# Searching indium-doped crystals for a target substitution energy

This record follows a search through 16 indium-doped crystals for a substitution energy of 6.3 eV, within 0.3 eV. Each candidate is calculated in turn with PET-OMat-S, using UPET 0.3.1. Earlier calculations provide the distance to the site's neighbours for all candidates. They are collected here.

| candidate | crystal structure | defect | mean distance to neighbours (Å) |
|---|---|---|---|
| Ge2Sn4Te5Se | P3m1 | In-doped, cell of 36 atoms | 3.2394 |
| Cd2TeSe | P-4m2 | In-doped, cell of 32 atoms | 2.7697 |
| TiAlCo4 | F-43m | In-doped, cell of 24 atoms | 2.8370 |
| CoSi2 | fluorite | In-doped, cell of 24 atoms | 2.4728 |
| Mg2TiSiO6 | R3 | In-doped, cell of 40 atoms | 2.1662 |
| AlMoSi | P3_212 | In-doped, cell of 27 atoms | 2.7669 |
| Al5GaAs6 | P3m1 | In-doped, cell of 48 atoms | 2.6143 |
| SiGeO4 | I-4 | In-doped, cell of 30 atoms | 2.0478 |
| BaBBiS4 | P-1 | In-doped, cell of 42 atoms | 2.4678 |
| HfSi2SnO8 | I-4m2 | In-doped, cell of 36 atoms | 1.9871 |
| Al2GaAs3 | P3m1 | In-doped, cell of 48 atoms | 2.6136 |
| KHgSb | P-6m2 | In-doped, cell of 24 atoms | 2.8420 |
| ZrHfGe2O8 | I-4 | In-doped, cell of 24 atoms | 2.0580 |
| ScZnAlO4 | R3m | In-doped, −3% biaxial strain in the (0001) plane, cell of 28 atoms | 2.0961 |
| Cu2SiS3 | Cc | In-doped, cell of 36 atoms | 2.4799 |
| Ag | fcc | In-doped, cell of 27 atoms | 2.9619 |

For indium-doped crystals, earlier results suggest that a larger distance to the site's neighbours usually comes with a lower substitution energy, and the search follows this.

For the first candidate, In-doped Ag, the substitution energy comes out as -0.4 eV.

Too low. Moving to a smaller distance to the site's neighbours, the search takes In-doped HfSi2SnO8, at 1.9871 Å, which returns 7.1 eV.

Drawing a straight line through the last two results, we expect the target near a distance to the site's neighbours of 2.0911 Å. In-doped ScZnAlO4, with 2.0961 Å, is the nearest remaining candidate and gives 1.7 eV.

The last two results, joined by a straight line, suggest a distance to the site's neighbours of about 2.0032 Å. Among those left, In-doped SiGeO4 (2.0478 Å) is closest. The result is 6.4 eV.

That matches the target of 6.3 eV, so this crystal is the one sought.